A search of crystals that contain scandium for a target band gap

Here we search 11 crystals that contain scandium for one with a band gap of 3.24 eV, accepting a deviation of 0.20 eV. The calculations, made one candidate at a time, use PW91 in SIESTA. We start from earlier calculations, which provide the volume per atom of each candidate. The following table summarizes them.

```
candidate           volume per atom (Å³)
LaScO3 (R-3c)                       13.5
ScGaAs2 (P3m1)                      26.4
ScCu2 (I4/mmm)                      14.9
SrSc2PbO6 (P4/mmm)                  14.2
ScAl3O6 (Cm)                        10.6
ScZnAlO4 (R3m)                      11.1
Sc2InN3 (P-3m1)                     12.1
ScInN2 (R-3m)                       12.4
Sc4AlInRu2 (Pmmm)                   18.9
ScAlGa2O6 (R3)                      10.3
KScHf2O6 (Pmm2)                     14.4
```

Among crystals that contain scandium, a larger volume per atom has mostly gone together with a smaller band gap in earlier results. This helps us decide which candidate to try next.

1. We begin with ScGaAs2. Its band gap comes out as 0.74 eV.
2. Since the value is too low, the next candidate should have a smaller volume per atom. We take Sc4AlInRu2 (18.9 Å³) and find 0.00 eV.
3. Here the rule of thumb fails: the result for Sc4AlInRu2 is further from the target. The volume per atom is a useful guide, but not a complete one. We are below the target, so we look for a smaller volume per atom. The choice falls on ScAl3O6, with 10.6 Å³, which gives 4.10 eV.
4. The last two results define a straight line, which reaches the target at a volume per atom of approximately 12.3 Å³. The remaining candidate nearest to this is ScInN2, with 12.4 Å³, and it gives 1.83 eV.
5. A straight line through the last two results places the target at a volume per atom of about 11.3 Å³. Of the remaining candidates, ScZnAlO4 comes nearest, with 11.1 Å³, and it gives 3.31 eV.

This crystal therefore meets the target of 3.24 eV, and the search is complete. It took five runs.